### Locating, among crystals of space group P2_1/m, a crystal of given shear modulus

The question here is which of 10 crystals of space group P2_1/m has a shear modulus of 28.44 GPa, to within 3.00 GPa. I calculated the shear modulus of the candidates one after another with PET-OMAD-S, using UPET 0.3.1. From earlier calculations, I compiled the mean nearest-neighbour distance of all candidates, as listed below.

| candidate | mean nearest-neighbour distance (Å) |
|---|---|
| TaNb | 2.8141 |
| PdSnTe2 | 2.6846 |
| ZrHfIn2 | 2.8422 |
| Cu2AgSn | 2.6377 |
| Si2CN4 | 1.5757 |
| PdPtSi2 | 2.4259 |
| Pt2TeS | 2.3877 |
| Zr2SiGe | 2.6290 |
| ZrTiSi2 | 2.5294 |
| WMoO6 | 1.8173 |

Earlier results for crystals of space group P2_1/m show that those with a larger mean nearest-neighbour distance mostly have a lower shear modulus. I used this trend to guide the choice of candidates.

The search opened with PdSnTe2, which yielded 13.93 GPa. The result lies below the target, which calls for a smaller mean nearest-neighbour distance. I took PdPtSi2, at 2.4259 Å, and its calculation gave 63.15 GPa. A linear estimate from the last two results places the target near a mean nearest-neighbour distance of 2.6083 Å. The nearest remaining candidate is Zr2SiGe, with 2.6290 Å, which gave 79.60 GPa. The result for Zr2SiGe moved away from the target, contrary to the rule of thumb, so the mean nearest-neighbour distance is evidently not all that matters. I continued the search nonetheless. With the result too high, I selected Cu2AgSn, which has a larger mean nearest-neighbour distance of 2.6377 Å. It yielded 30.05 GPa. This matches the target of 28.44 GPa within the tolerance, so the search ended here after four runs.